We want to find the share of Zr replaced by V at which ZrN (rock salt) has a density of 7.046 g/cm³, to within 0.050 g/cm³, using PBEsol in VASP. The settings open to us are 0, 25, 50, 75 and 100 %, and no runs are possible in between.

The first run, at 100 %, gives 6.372 g/cm³. The first run used the setting at the very end of the range, and its result came out too low. That leaves only the settings on one side of it, so the next run used 75 %, which gave 6.584 g/cm³. Fitting a straight line through the two most recent results gives about 21 %, and the nearest setting, 25 %, yields 7.047 g/cm³. That is close enough to the target of 7.046 g/cm³, and no further runs are needed.